The goal is a mean nearest-neighbour distance of 2.6209 Å for GeSb2S4 (R3m), within 0.0020 Å. We change the pressure and calculate the mean nearest-neighbour distance with r2SCAN+rVV10, using the unnamed code. The available settings are 0, 1.5, 3 and 6 GPa. No other values can be used.

The first run is at 0 GPa. It gives 2.6397 Å. The current value is too high. Because pressure usually brings the atoms closer together, the next setting is 1.5 GPa. This run gives 2.6294 Å. We draw a straight line through the last two results. It meets the target at about 2.7 GPa. We run at 3 GPa, the closest setting we have, and get 2.6196 Å. We are close enough to 2.6209 Å now, so we stop. In total we made three runs.